Among 8 crystals of space group P3m1, we looked for a crystal whose formation energy came to -0.47 eV/atom, to within 0.03 eV/atom, running RPBE in the unnamed plane-wave code for one candidate at a time.

This was the mean atomic mass we already knew for each candidate:

```
candidate  mean atomic mass (u)
FeNi2Ir3                 124.98
Ni2CuIr3                 126.27
CoCuSbP                   68.80
NbV2BC2                   38.27
Ni2AgIr3                 133.65
Zn4SeS3                   54.58
Cd4SeS3                   78.10
Ni2Ir3Ru                 132.52
```

Earlier work on crystals of space group P3m1 had shown that a higher mean atomic mass mostly meant a higher formation energy, so we chose accordingly.

We started with Ni2CuIr3, which gave 0.09 eV/atom. With the result above the target, we chose CoCuSbP, which had a lower mean atomic mass at 68.80 u, and got -0.05 eV/atom. To bring the value down, the next pick had a lower mean atomic mass. It was NbV2BC2, whose mean atomic mass was 38.27 u, and the result was -0.46 eV/atom. That matched -0.47 eV/atom, which made this the crystal we had been after.